Using PBE as run in VASP, calculations are performed for Si (Ia-3) at several values of the biaxial strain in the (001) plane until its volume per atom lies within 0.1 Å³ of 17.9 Å³. Only the settings -2, -1, 0, +1 and +2 % are available for the runs.

At 0 %, the first run gives a value of 18.5 Å³. So far the value is too high. Since stretching a crystal usually gives it more volume, the next setting should lie on the side that corrects this, and −1 % was chosen. It gave 18.2 Å³. A linear estimate from the last two points puts the target at roughly −2.0 %. The next run is therefore made at −2 %, the nearest available setting, and gives 17.9 Å³. With this result the target of 17.9 Å³ is met within the tolerance, and the search ends.

The following table gathers the runs described above and gives them in the order in which they were done.

| strain (%) | volume per atom (Å³) |
|---|---|
| 0 | 18.5 |
| −1 | 18.2 |
| −2 | 17.9 |